# Finding the share of B replaced by C at which FeCoB (Fmmm) reaches the wanted maximum atomic spin moment

We look for the share of B replaced by C at which FeCoB (Fmmm) has a maximum atomic spin moment of 1.922 μB, within 0.008 μB. All runs use PBE in VASP 6.6.1. Calculations can be run at 0, 8.33, 12.5 and 25 % and at no other settings.

At 8.33 %, the first run gives 1.987 μB.

The value is too high, but a single run cannot tell which way to move. At 0 % we get 1.924 μB. The result meets the target of 1.922 μB within tolerance, and the search is complete.